We have 13 films that contain oxygen, and we want the one whose work function comes to 2.45 eV, give or take 0.10 eV. Each candidate gets its own PBEsol calculation in the unnamed code. Here is the mean nearest-neighbour distance for each candidate, known from earlier calculations:

| candidate | crystal structure | film | mean nearest-neighbour distance (Å) |
|---|---|---|---|
| Nb3W3S2O10(100) | – | 10 Å, S at the surface | 2.03 |
| HfVO4(010) | Cmmm | 9.9 Å | 1.93 |
| ZrO(10-10) | P-62m | 7.6 Å | 2.17 |
| TiNbO4(100) | I-4m2 | 5.9 Å | 1.90 |
| EuO(001) | rock salt | 9.9 Å | 2.40 |
| Co3Pd2PtO6(100) | C2/m | 9.8 Å | 1.90 |
| BaSrVO4(001) | – | 13 Å, Ba at the surface | 2.11 |
| Sr2AlO4(001) | I4/mmm | 18.7 Å | 2.08 |
| Mg3CoO4(110) | – | 12 Å, Co at the surface | 2.06 |
| Mg2Sc6O(111) | Fm-3m | 20.8 Å | 2.41 |
| SrYCoO4(100) | I4mm | 9.2 Å | 2.02 |
| NaCoO2(11-20) | R-3m | 8.7 Å | 1.97 |
| VInO3(001) | Pnma | 7.8 Å | 1.95 |

Earlier results for films that contain oxygen show that those with a larger mean nearest-neighbour distance mostly have a smaller work function, and we use this to guide the choice.

Starting with Co3Pd2PtO6(100), the work function is 4.90 eV. The result exceeds the target. The next choice, EuO(001), has a larger mean nearest-neighbour distance of 2.40 Å and gives 2.20 eV. With the value below the target, ZrO(10-10) is tried next for its smaller mean nearest-neighbour distance of 2.17 Å. The result is 3.49 eV. One thing to write down before we move on: this search finished without a hit. The rule we searched by and the numbers so far both point to a mean nearest-neighbour distance between 2.17 Å and 2.40 Å, yet none of the candidates left untried has one in that range. Of everything we ran, EuO(001) came closest, at 2.20 eV.